At what biaxial strain in the (10-10) plane does AuPd (R-3m) reach a volume per atom of 16.039 Å³, to within 0.020 Å³? I run PBEsol calculations in VASP to answer that. I can run the calculations at 0, +1.2, +2.4 and +3.6 % and at no other settings.

At 0 %, the first run comes out at 15.739 Å³. The value so far is too low. Since stretching a crystal usually gives it more volume, I move to +1.2 %, which gives 15.883 Å³.

From the last two runs, a linear estimate gives about +2.5 %. The nearest available setting is +2.4 %, and there I get 16.043 Å³. That result is close enough to 16.039 Å³, and the search ends after three runs.